**How the lattice parameter a of TaNb5N6 (P-62m) depends on share of Nb replaced by V: status of the search**

This part concerns TaNb5N6 (P-62m). Using PBEsol calculations in VASP 6.6.1, I search for the share of Nb replaced by V at which its lattice parameter a is 4.8180 Å, give or take 0.0100 Å. My runs are restricted to 0, 20, 60, 80 and 100 %.

At 0 % I get 5.1189 Å. Since the first value, taken at one end of the available settings, was too high, the remaining candidates all lie on a single side. Next comes 60 %, and it gives 4.9518 Å.

The result is still short of the target, so I went further, to 80 %. The result there is 4.8844 Å. From a straight line through the two most recent points, the target should be near 100 %. Running at 100 %, the closest available setting, gives 4.8249 Å. This is within the tolerance, so I stopped the search after four runs.